Matching a target change in volume per atom within a set of point defects in crystals that contain oxygen

Goal: a change in volume per atom of 13.66 %, within 0.30 %. Candidates: 13 point defects in crystals that contain oxygen. Method: GFN1-xTB in tblite 0.8.0, one candidate per run.

Earlier calculations give the distance to the site's neighbours of each candidate:

| candidate | crystal structure | defect | mean distance to neighbours (Å) |
|---|---|---|---|
| Ti2O | CdI2 type | N-doped, cell of 27 atoms | 2.1274 |
| IrRu3O8 | Pmmm | 6.25% N | 1.9058 |
| Ti4O5 | I4/m | N-doped, cell of 36 atoms | 2.0225 |
| TiRu3O8 | Cmmm | Cl-doped, cell of 24 atoms | 2.3485 |
| Ru2O3 | C2/c | 4.17% F | 2.2855 |
| Ga4SnO8 | C2/m | Al-doped, cell of 26 atoms | 1.7965 |
| RuO2 | Pa-3 | 25% Bi | 2.4280 |
| MgGa2O4 | spinel | Li-doped, cell of 28 atoms | 2.0110 |
| Ga2O3 | C2/m | Al-doped, cell of 30 atoms | 1.8248 |
| TiO2 | P4_2/mnm | In-doped, +1.2% biaxial strain in the (001) plane, cell of 24 atoms | 2.1520 |
| TiO | P-62m | Zr-doped, cell of 36 atoms | 2.1291 |
| AlGa3O6 | R3 | In-doped, cell of 40 atoms | 2.2099 |
| Ga3InO6 | Cm | F-doped, cell of 30 atoms | 2.1951 |

Among point defects in crystals that contain oxygen, earlier results link distance to the site's neighbours and change in volume per atom: those with a larger distance to the site's neighbours mostly have a larger change in volume per atom. This helps us pick.

1. We calculate N-doped Ti4O5 first. It gives -0.37 %.
2. The result is below the target. Next: a crystal with a larger distance to the site's neighbours, namely RuO2 with 25% Bi (2.4280 Å). Result: 13.61 %.

This crystal meets the target of 13.66 %. The search ends after two runs.